We calculate the ionisation energy of 11 films that contain selenium one by one with PBE in Quantum ESPRESSO 7.5 until one reaches 2.92 eV within 0.05 eV. Earlier calculations provide the band gap of each candidate, listed below.

```
candidate	crystal structure	film	band gap (eV)
Cd6Te5Se(10-10)	P31m	13.9 Å	1.207
Zn3Cd2TeSe4(100)	Imm2	4.2 Å	1.948
Cd3Hg2Te4Se(100)	I-4m2	7.0 Å	0.969
Mg2SeS(11-20)	R3m	6.2 Å	2.718
Cd5SeS4(11-20)	R3m	4.2 Å	2.024
In2Se3(100)	Imm2	10.4 Å	1.114
Mg3Cd3Te2SeS3(10-10)	P31m	19.5 Å	1.491
Na2Au2TeSe(010)	Amm2	7.0 Å	1.407
Cd3Te2Se(010)	Imm2	20.6 Å	0.859
KAg3Se2(110)	C2/m	12.7 Å	1.507
Li3LaSeC(11-20)	P3m1	4.0 Å	0.501
```

For films that contain selenium, earlier results show that the ionisation energy mostly rises with the band gap, with a larger band gap giving a higher ionisation energy. This steers the search.

Our first calculation, for In2Se3(100), yields an ionisation energy of 5.64 eV.

The result is too high, so we move to a crystal with a smaller band gap: Li3LaSeC(11-20), with 0.501 eV. It gives 2.92 eV.

The result identifies this crystal as the one sought, which completes the search.